# Dependence of the mean nearest-neighbour distance of Al2Ga2SbAs3 (Fmm2) on the shear strain between [001] and [010] and choice of a working point

The aim of this experiment is to find the shear strain between [001] and [010] at which Al2Ga2SbAs3 (Fmm2) has a mean nearest-neighbour distance of 2.503 Å, with a tolerance of 0.001 Å. The runs use PET-OMat-S in UPET 0.3.1. Within this protocol, a run can be made at each of 0, +1.8, +3.6 and +5.4 %, and at no setting outside this list.

Run 1 is made at 0 %. It gives 2.511 Å.

The value obtained at the extreme setting used first is too high. This leaves only the settings on one side to be examined, beginning with +3.6 %, for which the calculation gives 2.503 Å. The deviation from the target is now within the tolerance. The search therefore ends after two runs.